**Selection by longitudinal speed of sound among crystals of space group R-3m**

Among 12 crystals of space group R-3m, one with a longitudinal speed of sound of 7.0 km/s, within 0.2 km/s, is sought. Candidates are calculated one at a time with SevenNet-l3i5 in SevenNet 0.13.0. The mean atomic mass of each candidate is already known:

```
candidate     mean atomic mass (u)
Zr2V2C3N                        42
LuTeF                          107
Al4CoIr2                        79
Co6Cu                           60
Nb5Al2C3                        55
NbCrN2                          43
NbV2B6                          29
LiAu3O2                        105
Ba3Zr2Nb2O12                    51
Ge3Sn3N8                        49
AlGa4N5                         38
Hf2Ti6C5                        54
```

The choice is guided by earlier results for crystals of space group R-3m: where the mean atomic mass is higher, the longitudinal speed of sound is mostly lower.

Zr2V2C3N comes first and gives 8.2 km/s.

Too high. Next is Co6Cu, whose mean atomic mass is higher at 60 u, giving 5.3 km/s.

The last two results, joined by a straight line, reach the target at a mean atomic mass of about 49 u. Of the remaining crystals, Ge3Sn3N8 with 49 u is closest. It gives 6.8 km/s.

The result is within the tolerance, and this crystal is the one sought.